### Search over biaxial strain in the (001) plane for a chosen mean nearest-neighbour distance of ZrTa3C4 (C2/m)

At which biaxial strain in the (001) plane does the mean nearest-neighbour distance of ZrTa3C4 (C2/m) come to 2.2460 Å, within 0.0004 Å? Calculations with PET-OMat-S in UPET 0.3.1 answer this. At present, the runs are limited to -0.5, 0, +0.5 and +1 %.

The first run, at 0 %, gives 2.2436 Å. The value so far is too low. Since stretching a crystal usually moves its atoms apart, the next run uses +1 %, which gives 2.2472 Å. A linear estimate from the previous two runs gives about +0.67 %. Next comes +0.5 %, the nearest available setting, with 2.2458 Å. This meets the target: at +0.5 % the value is 2.2458 Å, close enough to 2.2460 Å, after three runs in all.